# Which of the crystals of space group C2 has the minimum optical phonon frequency we are after?

Which of 10 crystals of space group C2 has a minimum optical phonon frequency of 79 cm⁻¹, within 2 cm⁻¹? We calculate the minimum optical phonon frequency with PBEsol in VASP 6.6.1, one candidate at a time. From earlier calculations we already know the bulk modulus of every candidate. Here they are:

| candidate | bulk modulus (GPa) |
|---|---|
| Al2Au2SeS3 | 51.1 |
| Ga2In3P5 | 71.8 |
| SiGeS2O2 | 32.3 |
| Zn2Cd2Te3Se | 48.5 |
| Te8S | 33.1 |
| Si2GeSnO8 | 13.7 |
| LuScSi2O7 | 160.2 |
| Zr2HfO6 | 31.9 |
| AlAgAs2P2 | 58.5 |
| Al2Ga2P3Cl3 | 62.2 |

For crystals of space group C2, a higher bulk modulus mostly goes with a higher minimum optical phonon frequency, according to earlier results. This helps us decide which candidate to try.

First we calculate Si2GeSnO8 and obtain 67 cm⁻¹. We need a higher result, which points to a higher bulk modulus. Zr2HfO6, with 31.9 GPa, gives 23 cm⁻¹. The result for Zr2HfO6 moved away from the target, against the rule of thumb. So the bulk modulus is not all that counts. We continue the search. We need a higher result, which points to a higher bulk modulus. Ga2In3P5, with 71.8 GPa, gives 80 cm⁻¹. The result is within the tolerance, and this crystal is the one the search was after.